Thickness of a film with (110) faces and the minimum direct gap of InN (zinc blende)

For InN (zinc blende), the thickness of a film with (110) faces is varied until the minimum direct gap lies within 0.030 eV of 0.531 eV. The minimum direct gap at each setting is calculated with PBEsol in GPAW 26.7.0. Runs are available only at 3.5, 5.3, 7.1 and 8.8 Å.

Run 1 at 5.3 Å: 0.751 eV.

The result is above the target. To learn the direction, a run at 8.8 Å follows, which gives 0.515 eV. This meets the target of 0.531 eV within the allowed deviation. No further runs are needed.